At which strain along [010] under uniaxial stress does the density of Zr2Hf3N5 (R-3m) come to 11.342 g/cm³, within 0.020 g/cm³? The question is addressed by calculations with LDA, carried out in SIESTA 5.4.2. Because the runs were restricted to -3, -1.5, 0, +1.5 and +3 %, intermediate settings are not considered here.

The first run, at 0 %, gives 11.502 g/cm³. Given that stretching a crystal usually lowers its density, and that the present value is too high, the setting +1.5 % follows. Its result is 11.425 g/cm³. The last two runs, joined by a straight line, point to roughly +3.1 %. Since +3 % is the nearest setting available, it is calculated next and gives 11.350 g/cm³. Since the target of 11.342 g/cm³ is met within the tolerance, the search stops here.